Among 14 crystals that contain oxygen, a crystal with a Young's modulus of 33.97 GPa, within 7.00 GPa, was sought by calculating the Young's modulus of one candidate after another with PBE in the unnamed code.

The table below lists the candidates together with their volume per atom, taken from earlier calculations.

```
candidate          structure  volume per atom (Å³)
AlInO3                   R3c                  10.5
VO2                   I4/mmm                  23.7
Sr3LiTaO6               R-3c                  14.5
LuGaO3                   R3c                  11.7
NaLaZrTiO6              P2/m                  12.9
SiGeO4               P-42_1m                   8.9
Sc4SeS2O3                 C2                  16.5
IrMoO5                  Amm2                  13.2
KLaHf2O6              P4/mmm                  14.1
SiGeSn2O8               P2/m                  10.7
ScGa3O6                   R3                  10.5
Y2Si2O7               P2_1/m                  13.2
YCoO3       cubic perovskite                  10.4
CaZnO2                 P-6m2                  14.3
```

For crystals that contain oxygen, earlier calculations indicate that the Young's modulus is mostly lower where the volume per atom is larger. The search made use of this.

A calculation for Y2Si2O7, the first candidate, yields 148.80 GPa. Since the value exceeds the target, the next candidate is Sc4SeS2O3, whose volume per atom is larger at 16.5 Å³. Its result is 113.39 GPa. As the value is above the target, VO2 is chosen next for its larger volume per atom of 23.7 Å³, and it gives 30.37 GPa. This crystal is therefore the one that was sought, and the search ended there.